At which biaxial strain in the (100) plane does the effective electron mass of Na6WSiO8 (P2) come to 3.49 mₑ, within 0.02 mₑ? This is answered with calculations using LDA in SIESTA. All structures used here had first been relaxed with PBEsol. At settings other than -1, -0.5, 0, +0.5 and +1 %, no runs could be done.

At 0 %, the first calculation gives 3.26 mₑ. The value is too low. Since a single run does not show the direction, a second run follows at -0.5 %, giving 3.18 mₑ. A linear estimate from the last two runs puts the target at about +1.44 %, so the next run is at +1 %, the nearest setting available. It gives 3.48 mₑ. The result lies close enough to 3.49 mₑ to count as a match, and the search stopped here.

The table below lists all runs described above, in the order in which they were made.

```
strain (%),electron mass (mₑ)
0,3.26
-0.5,3.18
1,3.48
```